### Which strain along [1-100] under uniaxial stress gives SnSb2Te4 (R-3m) the uniaxial stress we want

At what strain along [1-100] under uniaxial stress does the uniaxial stress of SnSb2Te4 (R-3m) come to -0.7 GPa, to within 0.1 GPa? I looked for it with rev-vdW-DF2, run in VASP. The runs are limited to -1.5, -0.75, +0.75 and +1.5 %.

The first run, at -0.75 %, gives -0.4 GPa. The current value is too high. The relevant fact here is that more stretching needs more tensile stress. Following it, the next setting is -1.5 %. That run gives -0.8 GPa. This one is within the tolerance. The search is finished.